### Which of the gallium-doped crystals has the wanted change in volume per atom

Using MACE-MPA-0+D3(BJ) in MACE, we calculate the change in volume per atom of 13 gallium-doped crystals one by one until a value of 2.7 %, within 0.2 %, is found.

As a starting point, earlier calculations supply the distance to the site's neighbours of each candidate, summarised below.

| candidate | crystal structure | defect | mean distance to neighbours (Å) |
|---|---|---|---|
| MgTe | I4/mmm | Ga-doped, +1.5% biaxial strain in the (001) plane, cell of 32 atoms | 2.9348 |
| CdCuAgSiTe4 | I-4 | Ga-doped, cell of 40 atoms | 2.7291 |
| Zn6SeS5 | P3m1 | Ga-doped, cell of 36 atoms | 2.3132 |
| SnS2 | CdI2 type | Ga-doped, cell of 27 atoms | 2.4997 |
| Zn3CdS4 | P3m1 | Ga-doped, cell of 32 atoms | 2.2984 |
| ZrSnSe2S2 | P3m1 | Ga-doped, cell of 24 atoms | 2.5127 |
| Mg4Si3SnN8 | C2 | Ga-doped, cell of 32 atoms | 1.9636 |
| MgSiAs2 | I-42d | Ga-doped, cell of 32 atoms | 2.4362 |
| Al7Sb3As4 | R3m | Ga-doped, cell of 42 atoms | 2.5037 |
| Si3Sn2C5 | R3m | Ga-doped, cell of 30 atoms | 2.0758 |
| Si3GeO8 | Cmmm | Ga-doped, cell of 24 atoms | 1.9352 |
| SiO2 | P4_2/mnm | Ga-doped, cell of 24 atoms | 1.9245 |
| Al5InP6 | Cm | Ga-doped, cell of 24 atoms | 2.3738 |

Earlier results for gallium-doped crystals show that those with a larger distance to the site's neighbours mostly have a smaller change in volume per atom. We use this to guide the choice among the candidates.

1. The first candidate is Ga-doped Zn6SeS5. Its change in volume per atom is -0.2 %.
2. This is too low, so the next candidate should have a smaller distance to the site's neighbours. We take Ga-doped SiO2, with a distance to the site's neighbours of 1.9245 Å, and obtain 2.7 %.

Since the result falls within the tolerance, the search ends with this crystal.